## Locating the share of Mn replaced by Re that yields a desired density of states near the Fermi level for Mn2Al (I4/mmm)

For Mn2Al (I4/mmm), we vary the share of Mn replaced by Re until the density of states near the Fermi level matches 0.80 states/eV per atom to within 0.02 states/eV per atom, calculated with r2SCAN in VASP 6.6.1. Runs can be carried out only at 0, 25, 50, 75 and 100 %, with no intermediate settings.

At 75 %, the initial calculation yields 0.52 states/eV per atom. With the result below the target and only one point available, a run at 25 % tests the direction. It returns 0.69 states/eV per atom.

The last step went in the right direction but not far enough, so 0 % is next. It gives 0.80 states/eV per atom. This lies within the tolerance, and the search ends after three runs.